Search over 11 crystals that contain oxygen for a volume per atom of 11.18 Å³, within 0.09 Å³. Method: SevenNet-0. Program: SevenNet. One candidate per run. Candidates and their known mean atomic mass:

```
candidate,mean atomic mass (u)
HfSnO4 (P4/mmm),60
Tl2AgAuO4 (P-6m2),97
YTaSi2O8 (I-4m2),38
La2AlFeO6 (Fm-3m),46
KScHf2O6 (I-42m),54
LaYTa2O8 (C2),60
LiYTi2O6 (Pmn2_1),29
Ca2YRuO6 (C2/m),37
Mg6ZnO7 (R-3m),23
CaHf2ZnO4F4 (Cm),50
ScInSi2O7 (C2/c),30
```

In earlier data on crystals that contain oxygen, candidates whose mean atomic mass is higher mostly also have a volume per atom that is larger. The next pick relies on this.

Run 1 is Tl2AgAuO4. Its volume per atom comes out as 17.13 Å³. Above the target. A lower mean atomic mass is needed, so ScInSi2O7 comes next, with 30 u. Its result is 12.13 Å³. That is too high. So the next candidate has a lower mean atomic mass: Mg6ZnO7, with 23 u. It gives 9.72 Å³. A linear estimate from the last two results gives a mean atomic mass of about 27 u. The nearest candidate left is LiYTi2O6 (29 u). Result: 11.13 Å³. This is the one that was looked for, with the target of 11.18 Å³ met.